## A target density sought across crystals that contain nitrogen

This record addresses the following question: which of 12 crystals that contain nitrogen has a density of 13.8 g/cm³, within 0.3 g/cm³? The density is calculated for one candidate at a time with r2SCAN in the unnamed plane-wave code. The following table gives the known mean atomic mass for all candidates.

\begin{tabular}{lr}
\hline
candidate & mean atomic mass (u) \\
\hline
Hf6C5N (C2/m) & 95.42 \\
ScAlGa2N4 (P3m1) & 33.43 \\
Mg3ZnC4N8 (R-3m) & 18.65 \\
HfNb2N3 (C2/m) & 67.72 \\
HfN (NiAs type) & 96.25 \\
Zr3NbC2N2 (R-3m) & 52.33 \\
TaWMo2N4 (Pmm2) & 76.59 \\
NbMo2CN2 (P3m1) & 54.14 \\
ScAlInN3 (Cc) & 38.13 \\
ZrNb3CN3 (Amm2) & 53.00 \\
Ga2SbN (P3m1) & 68.80 \\
TiNb2N3 (C2/c) & 45.95 \\
\hline
\end{tabular}

In earlier results for crystals that contain nitrogen, the density was mostly higher when the mean atomic mass was higher. This tendency is used to select among the candidates.

Calculated first, TiNb2N3 has a density of 7.4 g/cm³.

Too low, so the search moves to a higher mean atomic mass. Hf6C5N, with 95.42 u, gives 12.8 g/cm³.

This result is too low. A crystal with a higher mean atomic mass is therefore next. This is HfN, with a mean atomic mass of 96.25 u. It gives 13.8 g/cm³.

With this result the target of 13.8 g/cm³ is met within the tolerance, and this crystal is therefore the answer.